Among 11 crystals of space group Cm, one with a minimum direct gap of 0.997 eV, within 0.100 eV, is wanted. The calculations are done with mBJ in VASP 6.6.1, candidate by candidate. The crystal structures were relaxed beforehand with PBE, a different method from the one used for these calculations. Before the search begins, the mean atomic mass is known for every candidate. The table lists these values.

```
candidate	mean atomic mass (u)
Al4GaSbP4	42.3
AlGaInN3	42.3
AlGaInSb3	96.1
AlGaInP3	50.7
Al2GaIn2P5	50.8
Cd2HgO3	78.9
Zn2HgO3	63.2
Ti2SnPb3O9	65.3
Zn2Al3GaO8	29.2
AlGaInAs3	72.7
LuAlO3	50.0
```

We can narrow the search with a trend seen in earlier results for crystals of space group Cm: those with a higher mean atomic mass mostly have a smaller minimum direct gap.

The first candidate is LuAlO3, with a minimum direct gap of 5.794 eV.

Since the result is above the target, we look for a higher mean atomic mass. AlGaInSb3, at 96.1 u, gives 0.427 eV.

That is too low. Moving to a lower mean atomic mass, we take Cd2HgO3, whose mean atomic mass is 78.9 u. Its result is 0.710 eV.

From a linear estimate, a mean atomic mass of about 61.5 u should hit the target. Of the remaining crystals, Zn2HgO3 is closest at 63.2 u, and its result is 0.939 eV.

That is close enough to 0.997 eV, and the search among the crystals is complete.